# Search over biaxial strain in the (001) plane for a chosen volume per atom of TiNbSi2 (Immm)

PBEsol calculations in VASP 6.6.1 are used to find the biaxial strain in the (001) plane at which TiNbSi2 (Immm) has a volume per atom of 14.774 Å³, to within 0.010 Å³. Calculations can be done at -0.5, 0, +0.5 and +1 % only.

Initial setting 0 % gives 14.838 Å³. So far the result is too high. Because stretching a crystal usually gives it more volume, the search moves to -0.5 %. The result there is 14.767 Å³. This meets the target within the tolerance, and no further runs are needed. An interpolation between runs gives about -0.451 % for exactly 14.774 Å³.